Using PET-OMat-S in UPET, I calculate the formation energy of one candidate at a time, looking among 14 crystals that contain yttrium for a value of -1.11 eV/atom within 0.07 eV/atom.

Below, I list the known mean atomic mass of every candidate.

```
candidate           mean atomic mass (u)
LuYCo4 (F-43m)                        83
Y2Sc5N7 (R-3m)                        36
YAl4N5 (R-3m)                         27
KYS2 (R-3m)                           48
Y2GaP3 (P-6m2)                        57
YIr2ReSi2 (Cmmm)                     119
YRhRu2Si2 (Cmmm)                      75
YRe2SiC (Cmcm)                       100
Y2CN (R-3m)                           51
Y4Sc2AlInN8 (Pm)                      44
CeY (R-3m)                           115
Y2ScGaN4 (R-3m)                       44
Lu5Y2GaN8 (P4/mmm)                    77
Y2InN3 (C2/m)                         56
```

Guide for the choice: in earlier results for crystals that contain yttrium, crystals with a higher mean atomic mass have mostly had a higher formation energy. The search begins with CeY, with a formation energy of 0.09 eV/atom. Too high. I pick Y2InN3, with a lower mean atomic mass of 56 u, and get -1.11 eV/atom. That puts it within the tolerance of the target, so this is the crystal sought, found after two runs.